Which pressure gives La2TiRuO6 (P4/mmm) a mean nearest-neighbour distance of 2.071 Å, within 0.001 Å? We find out by calculation with PBEsol in the unnamed code. Runs are available only at 0, 2, 4, 6 and 8 GPa.

The first run, at 0 GPa, gives 2.089 Å.

At this point the value is too high. A known fact helps here: pressure usually brings the atoms closer together. It points the search toward 2 GPa. The value for 2 GPa is 2.083 Å.

A linear estimate from the last two runs points to about 6.0 GPa. The closest setting we can use is 6 GPa. The result there is 2.071 Å.

This falls within the tolerance. No further runs are needed.